The question is which of 14 crystals of four elements has a maximum zone-centre phonon frequency without LO shift of 780.80 cm⁻¹, within 20.00 cm⁻¹. The maximum zone-centre phonon frequency without LO shift is calculated for one candidate at a time with SevenNet-0 in SevenNet.

The mean nearest-neighbour distance of each candidate is known from earlier calculations and is listed below.

```
candidate    structure  mean nearest-neighbour distance (Å)
Hf2TiSnO8           P2                                1.995
YAl2GaO6            Pm                                1.881
MgCd2SnO4         P3m1                                2.155
Cs2Sr2BrCl5     I4/mmm                                3.113
TiSnPb2O6         I4/m                                2.133
NbInSn2O6       P4/mmm                                2.176
ScGa2InO6         P3m1                                2.037
CoPtAsI           P3m1                                2.530
Ba2TiTaO6       P4/mmm                                2.189
Al2GaInO6        P-6m2                                1.991
K2TiWO6           Amm2                                2.036
HfZn2PbO6           R3                                2.044
CdSnTeSe          Ima2                                2.834
Zr3NbGe2C2        Cmm2                                2.227
```

For crystals of four elements, those whose mean nearest-neighbour distance is larger have mostly had a maximum zone-centre phonon frequency without LO shift that is lower, according to earlier results. That guides which candidate comes next.

The calculation for ScGa2InO6, the first candidate, gives 659.17 cm⁻¹.

Too low, so I pick YAl2GaO6, whose mean nearest-neighbour distance is smaller at 1.881 Å. Its result is 821.87 cm⁻¹.

A linear estimate from the last two results gives a mean nearest-neighbour distance of about 1.920 Å. The closest remaining candidate is Al2GaInO6 (1.991 Å). Its result is 813.03 cm⁻¹.

Too high, so I pick K2TiWO6, whose mean nearest-neighbour distance is larger at 2.036 Å. Its result is 790.61 cm⁻¹.

That matches the target of 780.80 cm⁻¹, and the search stops after four runs.